The task is to find the biaxial strain in the (10-10) plane at which MgCdSe2 (R3m) has a density of 4.36 g/cm³, to within 0.01 g/cm³. The answer is sought through PBE calculations in the unnamed code. Calculations are available at the following settings only: -1, -0.5, 0, +0.5 and +1 %.

The search begins at +1 %, which gives 4.28 g/cm³. Given that stretching a crystal usually lowers its density, a value that is too low points towards 0 %. The run at that setting gives 4.32 g/cm³.

A linear estimate from the last two results places the target near -1.00 %. The closest setting that can be used is -1 %, which yields 4.37 g/cm³. That result lies within the tolerance, and the search is complete.